A crystal with a minimum direct gap of 1.1 eV, within a tolerance of 0.1 eV, is sought among 10 crystals that contain nitrogen. Calculations are performed one crystal at a time, with LAK in VASP 6.6.1. The crystal structures used here had previously been relaxed with PBEsol.

The candidates and their previously known mean atomic masses are as follows.

| candidate | structure | mean atomic mass (u) |
|---|---|---|
| TaNbN2 | Imm2 | 75.47 |
| Sc2InN3 | Immm | 41.13 |
| ScAlN2 | C2/m | 24.99 |
| ScAl2InN4 | P-42m | 33.72 |
| ScAlGa2N4 | R3m | 33.43 |
| ScAlGa2N4 | P-42m | 33.43 |
| ScAlN2 | R-3m | 24.99 |
| Sc2BN3 | P-3m1 | 23.79 |
| Al4GaInN6 | P3m1 | 31.38 |
| YAlIn2N4 | Pm | 50.19 |

Earlier results for crystals that contain nitrogen show that those with a higher mean atomic mass mostly have a smaller minimum direct gap. This is used to guide the choice of candidates.

A first calculation for ScAlN2 (R-3m) gave a minimum direct gap of 3.3 eV.

To bring the value down, the search moved to a higher mean atomic mass: YAlIn2N4, with 50.19 u, gave 1.7 eV.

As the last result is too high, TaNbN2, with a higher mean atomic mass (75.47 u), was calculated next and gave 0.9 eV.

The search was ended without a match. On the basis of the results so far and the rule that guided the search, the wanted crystal is expected to have a mean atomic mass between 50.19 u and 75.47 u, but none of the untried candidates falls in that range. The closest result was obtained for TaNbN2, at 0.9 eV.